**Matching a target shear modulus within a set of crystals that contain boron**

Among 16 crystals that contain boron, one with a shear modulus of 213.56 GPa ± 7.00 GPa is sought. Each candidate is calculated in turn, using PBEsol in VASP 6.6.1.

The table below lists the volume per atom of every candidate, taken from earlier calculations.

```
candidate  structure  volume per atom (Å³)
Lu2YB6          R-3m                11.228
Al2BAs2P       I-4m2                18.869
NiB             Pnma                 7.871
GaInB2N4         I-4                 8.919
InBO3           R-3c                10.515
B2CS           I-42d                 8.708
Al3BAsP3        Pmm2                18.610
HfB        rock salt                13.746
AlBN2          P-4m2                 8.062
B6SbAsP4        C222                12.833
Pb3BPO3     P6_3/mmc                17.779
AlGa2BP4       P-42m                17.775
AlB3P4         P-4m2                13.500
Ti2VB6          R-3m                 8.135
InBN2          I-42d                 9.558
AlBAsN          Pmm2                12.124
```

Guide for the choice: in earlier results on crystals that contain boron, those with a larger volume per atom mostly had a lower shear modulus.

1. The search begins with Ti2VB6, which gives 259.77 GPa.
2. Too high. Next is Lu2YB6, with the larger volume per atom of 11.228 Å³, giving 174.67 GPa.
3. The last two results, joined by a straight line, place the target near a volume per atom of 9.815 Å³. InBN2, with 9.558 Å³, is closest of those left. Result: 123.39 GPa.
4. For InBN2 the result moved the wrong way. This shows that volume per atom alone does not determine the outcome. The search continues. As the last result is too low, we move to B2CS, whose volume per atom is smaller at 8.708 Å³, and obtain 217.88 GPa.

This crystal matches the target of 213.56 GPa. The search ends after four runs.